The question considered here is the pressure at which Sc4S3O3 (P2/m) attains a density of 3.788 g/cm³, with a tolerance of 0.020 g/cm³. Calculations with r2SCAN+D3(BJ), carried out in the unnamed plane-wave code, are used to answer it. Calculations are available only at 0, 4, 8, 12 and 16 GPa.

Starting at 12 GPa, the calculation gives 3.832 g/cm³. So far the result is too high. It is known that pressure raises the density. The search therefore moves to 8 GPa, and the result there is 3.723 g/cm³. No available setting meets the target. The results for the adjacent settings 8 GPa and 12 GPa bracket 3.788 g/cm³, yet both fall outside the tolerance. The nearest result is that of 12 GPa, namely 3.832 g/cm³, and a straight line between the two results reaches the target at roughly 10.4 GPa.